Finding the biaxial strain in the (001) plane that sets the Fermi velocity of LiAl2Rh (Heusler)

Target: a Fermi velocity of 8.155 ×10⁵ m/s for LiAl2Rh (Heusler), within 0.005 ×10⁵ m/s. Setting: biaxial strain in the (001) plane. Method: PBE in Elk 10.4.9. Before these calculations, all structures had been relaxed with PBEsol. Calculations are available only at -1, 0, +1 and +2 %.

A first run at 0 % yields 8.142 ×10⁵ m/s.
The value lies below the target. A second run, at +1 %, gives 8.109 ×10⁵ m/s and shows the direction.
The value moved away from the target. We go to the other side, to -1 %, and obtain 8.155 ×10⁵ m/s.
This value is close enough to 8.155 ×10⁵ m/s. The search is complete after three runs.